This section records a search among 10 crystals that contain lanthanum for one with a transverse speed of sound of 1.50 km/s, with a tolerance of 0.07 km/s. Candidates are calculated one after another with PBE using CP2K 2026.2. The following table lists the volume per atom of the candidates, drawn from calculations carried out earlier.

| candidate | structure | volume per atom (Å³) |
|---|---|---|
| LaRu4As12 | Im-3 | 18.919 |
| LaYB4C4 | P4/m | 11.016 |
| LaSnPb2 | P4/mmm | 30.368 |
| LaSc2S4Cl | P4/mmm | 28.855 |
| LaSc2S4I | P4/mmm | 30.966 |
| LaSc2S4Br | P4/mmm | 29.720 |
| LaPd2Sn | P4/mmm | 22.283 |
| LaYAl6 | P-6m2 | 21.108 |
| LaTaGe2O8 | I-4m2 | 13.038 |
| La3Sn | Cu3Au type | 33.200 |

Among crystals that contain lanthanum, a larger volume per atom has mostly gone with a lower transverse speed of sound in earlier results, and the choice of candidates is guided by this.

1. The search starts with LaTaGe2O8, which gives 3.13 km/s.
2. Since the result exceeds the target, LaPd2Sn is chosen next for its larger volume per atom of 22.283 Å³. Its value is 1.49 km/s.

The search ends with LaPd2Sn, whose value of 1.49 km/s meets the target of 1.50 km/s.